Here is how I searched 16 crystals of two elements for a minimum direct gap of 1.736 eV, within 0.200 eV. The runs used LDA in Quantum ESPRESSO 7.5, one candidate at a time. The structures were relaxed first, with r2SCAN+D3(BJ). These calculations used them as they were. Each candidate's mean atomic mass was already available:

| candidate | mean atomic mass (u) |
|---|---|
| InTe (P6_3/mmc) | 121 |
| HgBr (I4/mmm) | 140 |
| MoSe2 (P6_3/mmc) | 85 |
| ZnSe (zinc blende) | 72 |
| AlCl3 (C2/m) | 33 |
| SCl (Aea2) | 34 |
| RuS2 (Pa-3) | 55 |
| GeS2 (P3_121) | 46 |
| ScCl3 (R-3) | 38 |
| YCl3 (C2/m) | 49 |
| H5C7 (P2_1) | 7 |
| GeI4 (P-43m) | 116 |
| ZrI4 (P-43m) | 120 |
| MoS2 (R3m) | 53 |
| TeI (Aea2) | 127 |
| ZrSe2 (P2_1/c) | 83 |

Among crystals of two elements, a higher mean atomic mass mostly goes with a smaller minimum direct gap. That guides the choice here. The first run was for ScCl3. It gave a minimum direct gap of 3.671 eV. The result was above the target. So I went to a higher mean atomic mass and chose MoSe2 (85 u). That gave 1.395 eV. From the last two results, a linear estimate suggests a mean atomic mass of about 78 u. So I ran ZrSe2, whose mean atomic mass of 83 u is closest. That gave 0.651 eV. The rule of thumb failed for ZrSe2. Its result moved away from the target, so mean atomic mass doesn't decide everything. The search went on. We need to go up, so we try MoS2, whose mean atomic mass of 53 u is lower. The calculation gives 1.698 eV. That matches 1.736 eV within the tolerance. This is the one. It took four runs.